Target: a density of states near the Fermi level of 0.440 states/eV per atom, within 0.020 states/eV per atom, from a pool of 16 crystals of space group C2/m. Each run covers one candidate, using LDA in GPAW 26.7.0. Geometries were relaxed with r2SCAN before the runs reported here. Below, every candidate appears with its known mean atomic mass.

| candidate | mean atomic mass (u) |
|---|---|
| Hf2TaWC4 | 96.2 |
| Hf2NbWC4 | 85.2 |
| In2Ni3Bi2 | 117.7 |
| Ni3Sn2Sb2 | 93.9 |
| TaNbRe2 | 161.6 |
| W6Mo | 171.3 |
| VWSi4 | 57.9 |
| In2Se3 | 93.3 |
| WP2 | 81.9 |
| Nb2S5 | 49.4 |
| Hf2TiWC4 | 79.6 |
| Hg4SeS3 | 122.2 |
| Zr2HfTiN4 | 58.1 |
| MoP2 | 52.6 |
| Hf2VWC4 | 80.0 |
| Ag3W5 | 155.4 |

For crystals of space group C2/m, earlier results mostly pair a higher mean atomic mass with a higher density of states near the Fermi level. Candidates are picked with this in mind. We start with TaNbRe2, which gives 0.584 states/eV per atom. Above target, so we choose a lower mean atomic mass. Hg4SeS3 (122.2 u) gives 0.444 states/eV per atom. That matches the target of 0.440 states/eV per atom, and the search among crystals stops here.